**A step-by-step search among crystals that contain hafnium for a target bulk modulus**

In this example we search among 15 crystals that contain hafnium. The goal is a bulk modulus of 196.79 GPa, within 8.00 GPa. We run MACE-MPA-0 calculations in MACE, one candidate after another.

Before we start, let us look at what is known. Earlier calculations provide the volume per atom of each candidate. The table lists them.

| candidate | structure | volume per atom (Å³) |
|---|---|---|
| ZrHfCo2Ni2Si4 | C222 | 13.6 |
| SrHf2PbO6 | P4/mmm | 14.3 |
| ZrHf2Sn3N8 | P1 | 15.5 |
| KHf2AlO6 | Fm-3m | 14.1 |
| Hf3TiC4 | Pm-3m | 12.1 |
| HfMo2N3 | P-3m1 | 10.8 |
| HfSiGeSnO8 | C2 | 19.3 |
| HfTiTa2Si4 | R3m | 17.0 |
| Hf4Cd3SnO12 | Im-3 | 13.1 |
| HfZnO3 | R-3 | 11.9 |
| Zr2HfTiSi4O16 | C2 | 9.9 |
| HfWMoC2 | R3m | 12.5 |
| HfFeNi | P-4m2 | 14.1 |
| HfTaSi2Ge2 | C2 | 16.0 |
| Ce2HfO6 | Immm | 12.7 |

The volume per atom is a good guide here. For crystals that contain hafnium, earlier results show that a larger volume per atom mostly means a lower bulk modulus. We choose candidates with this in mind.

First we calculate HfFeNi. The result is 169.70 GPa. The target is higher than this. We move to a crystal with a smaller volume per atom. That is Hf4Cd3SnO12, at 13.1 Å³. The result is 175.37 GPa. The value lies below the target. The next candidate should have a smaller volume per atom. HfWMoC2 has 12.5 Å³, and it gives 268.64 GPa. A linear estimate from the last two results places the target near a volume per atom of 13.0 Å³. The closest remaining candidate is Ce2HfO6, at 12.7 Å³, giving 198.28 GPa. Here we have found the crystal we were looking for. No more candidates need checking.